## A search over the pressure for a chosen minimum direct gap of MgCdSn2O6 (R3)

Using PBEsol in Quantum ESPRESSO 7.5, we seek the pressure for which the minimum direct gap of MgCdSn2O6 (R3) comes to 1.89 eV, allowing a tolerance of 0.01 eV. Because the runs could be performed only at 0, 2.5, 5 and 10 GPa, the search for the wanted value is restricted to these settings.

A first calculation at 0 GPa gives 1.81 eV. With the first run at a limit of the range and its value too low, the search could move in one direction only. It turned next to 5 GPa, and the result was 1.96 eV.

A straight line through the last two runs reaches the target at about 2.7 GPa. The nearest available setting is 2.5 GPa, which gives 1.89 eV. This lies within the tolerance, so the search ends here.